For SiGe3 (R3m), the aim is to find the share of Si replaced by Sn at which the lattice parameter a becomes 6.931 Å, within 0.020 Å. This was done with LDA, using the unnamed code. I should say that runs are possible at 0, 33.3, 66.7 and 100 % and at nothing in between.

The first run, at 66.7 %, gave 7.039 Å. This is above the target, but a single run doesn't show which way to move. A second run at 33.3 % gave 6.919 Å. This result is close enough to 6.931 Å, so no further runs are needed. The search took two runs in total. Interpolating between the runs, exactly 6.931 Å would be reached at about 36.6 %.